Finding the share of Ge replaced by Si at which Ge2N2O (Imm2) reaches a target lattice parameter b

The goal is a lattice parameter b of 8.89 Å for Ge2N2O (Imm2), within 0.02 Å, by adjusting the share of Ge replaced by Si. The runs below were done with PBE in CP2K. Runs can be set up at 0, 25, 50, 75 and 100 %, but not at any setting other than these.

At 25 % the result is 9.23 Å. This is too high. One run does not show which direction to move in, so the second run is at 75 %, giving 9.00 Å. Drawing a straight line through the last two points puts the target near 99 %. I used 100 %, the closest available setting, and got 8.88 Å. This is within tolerance. The answer is 100 %, with 8.88 Å against the target of 8.89 Å, found in three runs.